# Finding the biaxial strain in the (0001) plane that gives LaY3O6 (R3) a chosen volume per atom

The question is which biaxial strain in the (0001) plane brings the volume per atom of LaY3O6 (R3) to 15.23 Å³, within 0.03 Å³. Calculations with PBEsol in VASP answer it. The set of possible settings is limited to -1.2, 0, +1.2 and +2.4 %.

At 0 %, the first result is 14.88 Å³. So far the result is too low. Since stretching a crystal usually gives it more volume, the next setting is +1.2 %. It gave 15.04 Å³. A straight line through the last two results points to roughly +2.6 %. The next run uses +2.4 %, the nearest setting. It yields 15.22 Å³. This is close enough to 15.23 Å³. The search is complete.